The biaxial strain in the (111) plane at which Pt (fcc) reaches a chosen volume per atom

The volume per atom of Pt (fcc) depends on the biaxial strain in the (111) plane, and the task is to find the setting at which it equals 14.72 Å³ within 0.02 Å³. All calculations use LDA in VASP. Only the settings -1.2, 0, +1.2 and +2.4 % are available for the runs.

At 0 %, the first run gives a value of 14.85 Å³. Stretching a crystal usually gives it more volume, as is known from physics. With the current value too high, this fixes the side on which the next setting lies, and -1.2 % was therefore run. Its result was 14.71 Å³. This result lies close enough to the target, so no further runs are needed. By interpolation between the calculated results, exactly 14.72 Å³ would correspond to a setting of about -1.11 %.